We search 9 films with (010) faces that contain phosphorus for an electron affinity of 4.05 eV, allowing a deviation of 0.02 eV. The calculations, one candidate at a time, use HSE06@PBE in GPAW. The crystal structures used here had been relaxed beforehand with PBE. For every candidate the band gap is known from earlier calculations, and the table below summarises these values.

| candidate | crystal structure | film | band gap (eV) |
|---|---|---|---|
| GaAlP2(010) | Pmc2_1 | 6.7 Å | 2.4 |
| Al4GaAsP4(010) | Cm | 7.9 Å | 2.1 |
| Al2InSbP2(010) | – | 12 Å, Sb at the surface | 0.9 |
| Al2SbP(010) | Cm | 10.4 Å | 1.3 |
| AlIn2As2P(010) | Cm | 6.3 Å | 1.2 |
| Al2InAsP2(010) | – | 12 Å, As at the surface | 1.7 |
| Al2Ga2InAs2P3(010) | Cm | 8.0 Å | 2.0 |
| Al5GaAs4P2(010) | Cm | 18.0 Å | 1.7 |
| Al2Ga2AsP3(010) | Cm | 5.9 Å | 1.8 |

We can guide the search with a trend seen in earlier results for films with (010) faces that contain phosphorus: where the band gap is larger, the electron affinity is mostly smaller.

We start with Al2Ga2InAs2P3(010), whose electron affinity comes out as 3.77 eV. Because the value is below the target, we look for a smaller band gap and take Al2SbP(010) (1.3 eV). Its result is 4.23 eV. The result lies above the target. Following the rule of thumb, we pick a crystal whose band gap is larger, namely Al2InAsP2(010) (1.7 eV), and obtain 4.04 eV. This crystal is therefore the one we were looking for, and the search ends here.